Candidates: 12 crystals that contain aluminium. Target: a minimum direct gap of 1.773 eV, within 0.080 eV. Method revPBE, code SIESTA, one candidate per run. The volume per atom of each candidate is known from previous calculations:

| candidate | volume per atom (Å³) |
|---|---|
| Al6GaP7 (R3m) | 21.3 |
| ScAlCu2O4 (P-3m1) | 11.9 |
| Li2ScAlO4 (P-3m1) | 11.7 |
| AlGa5N6 (Cm) | 11.9 |
| AlGaO3 (R32) | 9.6 |
| ZnAl2O4 (spinel) | 9.9 |
| MgAl2C2 (P-3m1) | 11.8 |
| Al2AsP (P3m1) | 22.6 |
| AlN (wurtzite) | 10.7 |
| Al3As2P (Imm2) | 23.2 |
| NbAlO4 (C2/m) | 12.3 |
| ScAlN2 (P3m1) | 12.8 |

Trend from earlier results, limited to crystals that contain aluminium: larger volume per atom, mostly smaller minimum direct gap. Candidates are picked accordingly. Run 1 is MgAl2C2. Its minimum direct gap is 2.920 eV. Since the value is above the target, a candidate with a larger volume per atom follows: Al6GaP7, at 21.3 Å³. Result: 2.212 eV. The value is above the target, so Al3As2P comes next. Its volume per atom, 23.2 Å³, is larger, and its result is 1.746 eV. This is the crystal sought, and the search ends.